We ask what strain along [010] under uniaxial stress brings the density of TiGe2 (Fddd) to 6.692 g/cm³, allowing a deviation of 0.005 g/cm³. The answer is sought through calculations with MACE-MPA-0 in MACE 0.3.16. Only the settings -0.75, 0, +0.75 and +1.5 % are open to calculation, which means that the value in question has to be located within this fixed set.

A first calculation at +1.5 % yields 6.600 g/cm³. It is known that stretching a crystal usually lowers its density. With the current value too low, this fixes the side on which the search must continue, and the run with +0.75 % returned 6.631 g/cm³.

On a linear estimate based on the last two runs the target lies at roughly -0.73 %. Of the settings available, -0.75 % comes closest, and there the result is 6.692 g/cm³. The result falls within the tolerance of the target, and the search is complete after three runs.

The table below summarises the full sequence of runs just described, from the first to the last.

| strain (%) | density (g/cm³) |
|---|---|
| 1.5 | 6.600 |
| 0.75 | 6.631 |
| -0.75 | 6.692 |